Which of the crystals that contain tin has the wanted volume per atom

Among 11 crystals that contain tin, we looked for one with a volume per atom of 20.98 Å³, allowing 0.50 Å³, and evaluated the candidates one by one with PBE in VASP. We already had the mean atomic mass of each candidate, listed here.

```
candidate     structure  mean atomic mass (u)
SmMn4Sn6             C2                  98.4
Cd3SnTe4           Imma                 120.8
AgAuSn2           P-6m2                 135.6
CdSn3S4            R-3m                  74.6
Co3Ag3Sn2          Pmm2                  92.2
Si5Sn3            P-43m                  62.1
Ni3Cu2Ag3Sn4       P2/m                  91.8
HgSnBiAs            R3m                 150.8
CuAgSn              R3m                  96.7
Sn3C5             P-43m                  52.0
InCd2Ag4Sn         R-3m                 111.2
```

In earlier results for crystals that contain tin, the volume per atom was mostly larger where the mean atomic mass was higher. The search uses this as a guide.

For Sn3C5, the first candidate, the volume per atom is 13.18 Å³. This is too low, so we turned to a crystal with a higher mean atomic mass: Ni3Cu2Ag3Sn4, whose mean atomic mass is 91.8 u, gives 17.70 Å³. Joining the last two results by a straight line suggests a mean atomic mass of roughly 120.7 u. The closest remaining candidate is Cd3SnTe4, at 120.8 u, which yields 29.59 Å³. A linear estimate from the last two results points to a mean atomic mass of about 99.8 u. Among those left, SmMn4Sn6 (98.4 u) is closest, with a result of 20.78 Å³. This lies within the tolerance around the target of 20.98 Å³, so this crystal is the one sought, found after four runs.